# Matching a wanted substitution energy within sulfur-doped crystals that contain nitrogen

This search goes through 14 sulfur-doped crystals that contain nitrogen looking for a substitution energy of 5.15 eV, within 0.20 eV. We run PBE in Quantum ESPRESSO on one candidate at a time.

Here is the distance to the site's neighbours of every candidate, as found in earlier calculations.

| candidate | crystal structure | defect | mean distance to neighbours (Å) |
|---|---|---|---|
| Zr4CN3 | Cmmm | S-doped, cell of 32 atoms | 2.490 |
| Ga2PN | P-4m2 | S-doped, cell of 32 atoms | 2.474 |
| ZnGeN2 | R3m | S-doped, cell of 28 atoms | 2.358 |
| Sc2InN3 | P-3m1 | S-doped, cell of 24 atoms | 2.481 |
| Ga3AlN4 | P3m1 | S-doped, cell of 32 atoms | 2.287 |
| Al2PN | R-3m | S-doped, cell of 28 atoms | 2.459 |
| Si3N4 | I-43d | S-doped, cell of 28 atoms | 2.157 |
| Ta6CN2 | P-31m | S-doped, cell of 27 atoms | 2.333 |
| HfN | NiAs type | S-doped, −3% biaxial strain in the (0001) plane, cell of 36 atoms | 2.382 |
| NbN | I4_1md | S-doped, cell of 36 atoms | 2.361 |
| Ti4C3N | R-3m | S-doped, cell of 32 atoms | 2.336 |
| WMoN2 | P3m1 | S-doped, cell of 32 atoms | 2.321 |
| MoN | P6_3mc | S-doped, cell of 32 atoms | 2.369 |
| ScAl2N3 | P-3m1 | S-doped, cell of 36 atoms | 2.357 |

In earlier results for sulfur-doped crystals that contain nitrogen, those with a larger distance to the site's neighbours have tended to show a lower substitution energy, and we use that to choose the next candidate.

The search opens with S-doped Sc2InN3. Its substitution energy is 1.39 eV.

The value is too low, so we went for S-doped Ga3AlN4, which has a smaller distance to the site's neighbours of 2.287 Å. It gives 2.73 eV.

To bring the value up to the target, we chose a crystal with a smaller distance to the site's neighbours, namely S-doped Si3N4 at 2.157 Å. The result is 5.05 eV.

That matches the target of 5.15 eV, so this crystal is our answer and the search is done.